Target effective hole mass within a set of crystals that contain aluminium

Goal: find which of 8 crystals that contain aluminium has an effective hole mass of 0.10 mₑ, within 0.01 mₑ. Candidates are calculated one at a time with revPBE in PySCF 2.15.1. Structures come from an earlier relaxation with PBEsol. The table lists the band gap of each candidate as obtained in earlier calculations.

```
candidate     structure  band gap (eV)
Al3AsP2            Imm2            1.6
Al4SbAs2P            Pm            1.0
AlAs        zinc blende            1.6
InAlSb2           P-4m2            0.6
Al4As3P              Pm            1.8
GaAl3N4            P3m1            3.4
Al3As2P            P3m1            1.6
Al3Ga3AsP5         P3m1            1.4
```

Earlier results show that for crystals that contain aluminium the band gap and the effective hole mass mostly rise together: a larger band gap, a larger effective hole mass. The choice follows this rule.

Starting with Al3Ga3AsP5, we obtain an effective hole mass of 0.34 mₑ. Above target. The next candidate, InAlSb2, has a smaller band gap of 0.6 eV and gives 0.09 mₑ. The target of 0.10 mₑ is met, and the search ends with this crystal.